# Adjustment of the density of states near the Fermi level of TiCoSi (P-62m) by variation of strain along [1-100] under uniaxial stress

For TiCoSi (P-62m), the strain along [1-100] under uniaxial stress was sought at which the density of states near the Fermi level equals 0.78 states/eV per atom to within 0.01 states/eV per atom, using Quantum ESPRESSO 7.5 with PBEsol. Calculations are available only at -2, -1, 0, +1 and +2 %.

The first setting tested was 0 %, giving 0.71 states/eV per atom. A value below the target was obtained, and one run alone gives no direction, so +2 % was tried next, with the result 0.78 states/eV per atom. This lies within the tolerance, and the search was completed.